### The effective hole mass of crystals that contain silicon and the search for a target value

Among 12 crystals that contain silicon, we search for one with an effective hole mass of 0.61 mₑ within 0.09 mₑ, calculating each candidate separately with PBE in CP2K. The crystal structures had been relaxed with PBEsol before these calculations.

The table below lists the band gap of every candidate, taken from earlier calculations.

| candidate | band gap (eV) |
|---|---|
| Mg2SiGeN4 (Pc) | 3.4 |
| Si3SnO8 (C2) | 3.6 |
| Mg4ZrSi2SnN8 (P1) | 2.7 |
| Si9Sn (Imm2) | 0.3 |
| HfSi4C5 (R3m) | 1.1 |
| SiSe2 (P6_222) | 0.9 |
| ZnSiN2 (R3m) | 0.8 |
| Hf2TiSiO8 (Imm2) | 2.3 |
| Si8GeSn3 (P1) | 0.4 |
| SiGe2PbO8 (Cmm2) | 0.7 |
| Si8Ge3Sn (P1) | 0.5 |
| Hf2Si3PbN8 (C2) | 1.6 |

For crystals that contain silicon, earlier results show that a larger band gap mostly goes with a larger effective hole mass, and the choice of candidates followed this trend. The first candidate is Hf2TiSiO8, and its effective hole mass comes out as 1.78 mₑ. Since the value is too high, the next candidate is SiSe2, with a smaller band gap of 0.9 eV. Its result is 0.82 mₑ. The result is above the target, so we choose a crystal with a smaller band gap, namely ZnSiN2 (0.8 eV). It gives 0.64 mₑ. This is within the tolerance, and the search ended after three runs with this crystal.